From a set of 8 crystals that contain tellurium, a crystal with a volume per atom of 24.1 Å³, within 0.3 Å³, is to be found by successive PBE+D3(BJ) calculations with GPAW. The candidates are listed below together with their known mean atomic masses.

| candidate | mean atomic mass (u) |
|---|---|
| Ta2Te2SeS (P3m1) | 121.36 |
| Ge2TeS3 (P3m1) | 61.51 |
| SnTe2 (CdI2 type) | 124.64 |
| CeTe3 (Cmcm) | 130.73 |
| In4Te3S3 (Cm) | 93.83 |
| Ga2Te3 (R-3m) | 104.45 |
| Nb3TeSe5 (Cm) | 89.02 |
| Ta2NbTe4Se2 (Cm) | 124.79 |

Earlier results for crystals that contain tellurium show that a higher mean atomic mass mostly goes with a larger volume per atom, and this trend is used to guide the choice of candidates.

Calculation of the first candidate, In4Te3S3, gives 26.9 Å³. As the result is too high, Ge2TeS3 is calculated next, its mean atomic mass of 61.51 u being lower. It yields 21.1 Å³. As the result is too low, Nb3TeSe5 is calculated next, its mean atomic mass of 89.02 u being higher. It yields 21.4 Å³. The wanted crystal could not be located among the candidates examined. It is inferred from the results and the governing rule that its mean atomic mass lies between 89.02 u and 93.83 u, a range in which no untried candidate is found. Across the three runs performed, the closest value, 21.4 Å³, was computed for Nb3TeSe5.